# Which of the hafnium-doped crystals that contain molybdenum has the wanted change in volume per atom

Candidates are 10 hafnium-doped crystals that contain molybdenum. Want change in volume per atom at -0.28 %, within 0.02 %. PET-MAD-S 1.6 in UPET 0.3.1, one at a time.

Each candidate already has a calculated distance to the site's neighbours. The values are below.

| candidate | crystal structure | defect | mean distance to neighbours (Å) |
|---|---|---|---|
| NbMo2 | CdI2 type | Hf-doped, cell of 27 atoms | 2.968 |
| TiTa4Mo5 | P4/mmm | Hf-doped, cell of 40 atoms | 2.819 |
| ZrMo2 | I4_1/amd | Hf-doped, −0.8% biaxial strain in the (001) plane, cell of 24 atoms | 3.156 |
| Ti3MoSi8 | Imm2 | Hf-doped, cell of 60 atoms | 2.702 |
| TaWMoN3 | P3m1 | Hf-doped, cell of 24 atoms | 2.234 |
| TiTaMo2 | Heusler | Hf-doped, cell of 32 atoms | 2.816 |
| NbMoN2 | P6_3/mmc | Hf-doped, cell of 32 atoms | 2.297 |
| MoP | WC type | Hf-doped, cell of 36 atoms | 2.511 |
| Ta2NbWMo2 | Cmm2 | Hf-doped, cell of 24 atoms | 2.825 |
| WMo2 | CdI2 type | Hf-doped, cell of 27 atoms | 2.795 |

For hafnium-doped crystals that contain molybdenum, a larger distance to the site's neighbours mostly goes with a smaller change in volume per atom. That is from earlier results. We use it to pick the next candidate.

Started with Hf-doped MoP. Got 0.99 %.

Too high. Next comes Hf-doped ZrMo2, whose distance to the site's neighbours is larger at 3.156 Å. Its result is -0.29 %.

This is the crystal we were looking for. The search ends.